The goal: among 9 crystals of space group P4/mmm, find a c-axis phonon-limited resistivity at 300 K of 11.08 μΩ cm. Within 1.00 μΩ cm is fine. The c-axis phonon-limited resistivity at 300 K comes from PBEsol, run in the unnamed plane-wave code, candidate by candidate.

Each candidate has a known Drude plasma energy from earlier calculations. They are listed below.

```
candidate  Drude plasma energy (eV)
HfVB2                           5.9
ZrTaSi2                         4.3
TiVB2                           6.0
Al3NiRh2                        5.0
ZrVB2                           5.8
Pt3Rh                           7.7
Ti2GaMo                         4.2
Al5Ag                           9.7
Y3Zn2Au                         3.4
```

Earlier results on crystals of space group P4/mmm tell us something. Drude plasma energies and c-axis phonon-limited resistivities at 300 K mostly move in opposite directions there. A higher Drude plasma energy points to a lower c-axis phonon-limited resistivity at 300 K. That guides the search.

The first run is ZrTaSi2, and it gives 42.27 μΩ cm.

The value is too high, so we move to a higher Drude plasma energy. We take TiVB2 (6.0 eV) and get 7.43 μΩ cm.

A linear estimate from the last two results says: Drude plasma energy near 5.8 eV. The nearest candidate left is ZrVB2, with 5.8 eV. Result: 9.67 μΩ cm.

The value is too low, so we move to a lower Drude plasma energy. We take Al3NiRh2 (5.0 eV) and get 11.76 μΩ cm.

That is close enough to 11.08 μΩ cm. We are done after four runs.